Worked example: tuning the density of Zr4CuAg (C2/m) through the biaxial strain in the (010) plane

Using MACE 0.3.16 and MACE-MPA-0, we search for the biaxial strain in the (010) plane at which Zr4CuAg (C2/m) reaches a density of 7.077 g/cm³ within 0.008 g/cm³. Calculations are available only at the following settings: 0, +0.75, +1.5 and +2.25 %.

Starting at 0 %, the calculation yields 7.240 g/cm³. The value so far is too high. Because stretching a crystal usually lowers its density, the next setting should lie on the side this indicates, so we try +1.5 %. It gives 7.133 g/cm³. A straight line through the last two runs reaches the target at about +2.29 %. The nearest available setting is +2.25 %, which gives 7.081 g/cm³. That value lies close enough to the target of 7.077 g/cm³, and the search stops after three runs.

All of the runs discussed in the steps above are summarised in the table that follows, in the order they were made.

| strain (%) | density (g/cm³) |
|---|---|
| 0 | 7.240 |
| 1.5 | 7.133 |
| 2.25 | 7.081 |